The question is at which biaxial strain in the (001) plane the density of states near the Fermi level of CaMnFeP2 (I-4m2) equals 0.867 states/eV per atom, to within 0.004 states/eV per atom. It is answered by PBEsol calculations carried out in VASP 6.6.1. Runs are available only at the following settings: -2, -1, 0, +1 and +2 %.

First run: setting 0 %, result 0.850 states/eV per atom. Since the value falls short of the target and a single point gives no slope, a run at -1 % follows. Result: 0.870 states/eV per atom. The result agrees with the target of 0.867 states/eV per atom within the tolerance. The search is complete after two runs. The exact target value of 0.867 states/eV per atom lies at about -0.85 %, according to interpolation between runs.